**Screening crystals that contain platinum for a set density**

Among 12 crystals that contain platinum, we are looking for one whose density is 9.59 g/cm³, to within 0.30 g/cm³. Each candidate is calculated in turn with OFR2 in VASP 6.6.1. The following table gives the known mean atomic mass for every candidate.

| candidate | structure | mean atomic mass (u) |
|---|---|---|
| PtRu5 | P-6m2 | 117 |
| PtSi2 | fluorite | 84 |
| Co7Pt | Fm-3m | 76 |
| Nb2Al3Pt | P6_3/mmc | 77 |
| CuPt | P4/mmm | 129 |
| Pd5Pt3 | R-3m | 140 |
| Fe3Pt | Cu3Au type | 91 |
| AlPt7 | Fm-3m | 174 |
| Ni3PtSi8 | Pm-3m | 50 |
| VPt | CsCl type | 123 |
| GdMg2Pt9 | R-3m | 163 |
| PtMo | Pmma | 146 |

Among crystals that contain platinum, a higher mean atomic mass usually goes with a higher density, according to earlier results. This helps us decide which candidate to try next. Our first calculation is for PtRu5, with a result of 14.14 g/cm³. The value lies above the target, so we turn to Co7Pt, whose mean atomic mass of 76 u is lower. It comes out at 11.35 g/cm³. Drawing a straight line through the last two results, we expect the target near a mean atomic mass of 50 u. The closest remaining candidate is Ni3PtSi8, at 50 u, which gives 5.98 g/cm³. Here the search stops. If we follow the rule that guided it and take the results so far into account, the wanted crystal should have a mean atomic mass no lower than 50 u and no higher than 76 u. No untried candidate lies in that interval. Our closest result was for Co7Pt, which gave 11.35 g/cm³.